The question is at which biaxial strain in the (0001) plane the mean nearest-neighbour distance of Si3Ge3N8 (P-6) reaches 1.7599 Å, within 0.0009 Å. I answered it with PET-OMAD-S calculations in UPET. Settings other than -2.25, -1.5, -0.75 and 0 % cannot be run.

The first run, at -2.25 %, gives 1.7474 Å.
The value so far is too low. Since stretching a crystal usually moves its atoms apart, the next run was -0.75 %, which gave 1.7605 Å.
This lies within the tolerance of the target, which ends the search.